**A target transverse strain for BeSe (zinc blende) and the strain along [110] under uniaxial stress that yields it**

The transverse strain of BeSe (zinc blende) depends on the strain along [110] under uniaxial stress. We look for the strain along [110] under uniaxial stress that gives 0.145 %, within 0.040 %. For this we run GFN1-xTB calculations in tblite. The runs are limited to -2, -1, +1 and +2 %.

We begin with −2 %. This gives 0.352 %.

The result so far is too high. We know that a crystal that is stretched in one direction usually shrinks across it. So the next run uses −1 %. It gives 0.170 %. The tolerance is met. The search took two runs in total.